The question is at which biaxial strain in the (001) plane the band gap of Si2GeO6 (C2) reaches 4.437 eV, within 0.006 eV. I answer it with PBEsol calculations in GPAW. My calculations are restricted to the settings 0, +1.2, +2.4 and +3.6 %, so I cannot evaluate any value in between.

I start at 0 %. The result is 4.513 eV. +2.4 % is my second choice: the first run sat at one end of the available settings and returned a value that was too high, so the remaining options all lie on one side. The run with +2.4 % gives 4.434 eV. That meets the target of 4.437 eV within the tolerance, and the search ends after two runs.